# Finding the pressure that gives TaP (NiAs type) a chosen density

This search looks for the pressure that gives TaP (NiAs type) a density of 11.25 g/cm³. The tolerance is 0.02 g/cm³. Each run uses PBE in VASP. The search is limited to 0, 2.5, 5 and 7.5 GPa. Runs cannot be made at any other setting.

The search starts at 7.5 GPa. The result is 11.51 g/cm³.

So far the result is too high. Since pressure raises the density, the search moves to 2.5 GPa. That run gives 11.25 g/cm³.

The target is met at 2.5 GPa, with 11.25 g/cm³. In all, two runs were made.